I searched for the biaxial strain in the (111) plane at which the volume per atom of CdS (zinc blende) is 24.576 Å³, give or take 0.040 Å³, using PBEsol in Quantum ESPRESSO. For the setting itself, the options are limited to -1, 0, +1 and +2 %.

I started at 0 %, which gave 24.828 Å³. With the current value too high, and given that stretching a crystal usually gives it more volume, the sensible next step was -1 %. It produced 24.555 Å³. This lands close enough to the target of 24.576 Å³, and the search ended after two runs. Exactly 24.576 Å³ should lie at about -0.92 %, interpolating between the runs.